## Search over pressure for the target volume per atom of Y2GaInO6 (R3)

The aim here is to find the pressure at which Y2GaInO6 (R3) has a volume per atom of 12.287 Å³, to within 0.050 Å³. The runs were done with PBEsol in Quantum ESPRESSO 7.5. Bear in mind that we can only look at 0, 4, 8, 12 and 16 GPa, since those are the settings for which runs can be done here.

A first calculation at 0 GPa yields 12.696 Å³. The value so far is too high. Since pressure lowers the volume per atom, the next setting to try is 4 GPa, which gives 12.390 Å³.

Still short of the target, though in the right direction. A run further along, at 12 GPa, yields 11.871 Å³. The target lies between the results at 4 GPa and 12 GPa, so the next run is at 8 GPa, between the two. It gives 12.118 Å³. Here the available settings are simply too coarse. The target of 12.287 Å³ falls between neighbouring settings 4 GPa and 8 GPa, and neither result is within the tolerance. Interpolating in a straight line gives about 5.5 GPa. The closest actual result is 12.390 Å³, for 4 GPa.